## Adjusting the pressure to reach a target lattice parameter c in Al8Sn3C3 (C2/m)

The task was to determine the pressure that brings the lattice parameter c of Al8Sn3C3 (C2/m) to 7.0513 Å within 0.0090 Å. I used PBEsol in VASP for this. As it stands, we can compute results at 0, 2.5, 5 and 7.5 GPa and at no other settings.

The starting point was 7.5 GPa, where the result was 6.9529 Å. It is known that pressure usually shortens the lattice parameters. As the value was too low, the next run used 2.5 GPa, and the result was 7.0524 Å. With this result the target is met within the tolerance, after two runs.